A target band gap for NaCl (rock salt): search over the share of Cl replaced by Br

The band gap of NaCl (rock salt) is to be brought to 5.183 eV, within 0.060 eV. The required share of Cl replaced by Br is found by runs with HSE06@PBE, done in GPAW 26.7.0. Before these calculations, the structures had been relaxed with PBE. No settings other than 0, 25, 50, 75 and 100 % can be used for the runs.

At 25 %, a first value of 5.947 eV is obtained. This is too high. From one run, the direction is not known. So a second run is made at 75 %. It gives 5.397 eV. By a linear estimate, about 94 % is needed. This is rounded to 100 %. There, 5.170 eV is obtained. The target of 5.183 eV is therefore reached within the tolerance. The search stops here.

The table below lists each run from the text above. The order is that in which the runs were made.

```
share replaced (%)  band gap (eV)
25                          5.947
75                          5.397
100                         5.170
```